### Searching crystals that contain oxygen for a target formation energy

This section looks for a crystal among 12 crystals that contain oxygen whose formation energy is -3.56 eV/atom, within 0.09 eV/atom. Candidates are calculated one after another with LAK in VASP. From earlier calculations, the candidates have the following values of the volume per atom.

| candidate | volume per atom (Å³) |
|---|---|
| NaCNO (R3m) | 13.31 |
| BaPbO3 (cubic perovskite) | 16.48 |
| HfTiPb2O6 (R3m) | 13.60 |
| BaSrAgSbO6 (I-4) | 14.44 |
| HfSiO4 (P-3m1) | 22.17 |
| KCdGeO3F (P-6m2) | 17.57 |
| SbO2 (I4_1/amd) | 15.55 |
| NaLaTi2O6 (P4/mmm) | 11.99 |
| Mg2Bi2O7 (C2/m) | 14.96 |
| ZrHf2TiO8 (P-42m) | 10.97 |
| LaLuAl2O6 (R32) | 10.66 |
| SrCaTi2O6 (Cmcm) | 11.87 |

Within crystals that contain oxygen, earlier results point to a higher formation energy for those with a larger volume per atom, in most cases. This serves as a guide in the search. The search begins with SbO2, which gives -1.32 eV/atom. Since the value is above the target, a candidate with a smaller volume per atom is chosen: LaLuAl2O6, at 10.66 Å³. Its result is -3.59 eV/atom. Here the search is complete. This is the crystal that matches -3.56 eV/atom.